The question addressed is at which strain along [100] under uniaxial stress the transverse strain of SiGe2Pb (Pmm2) comes to −0.40 %, within 0.04 %. It is answered with PBEsol calculations in VASP. No settings other than -1.6, -0.8, +0.8 and +1.6 % can be used for runs.

At +0.8 %, a value of −0.21 % is obtained in the first run. Because a crystal that is stretched in one direction usually shrinks across it, and the value so far is too high, the search was moved to +1.6 %. A value of −0.41 % was found.

This is within the tolerance, and the search ends after two runs. An interpolation between the runs gives about +1.560 % for exactly −0.40 %.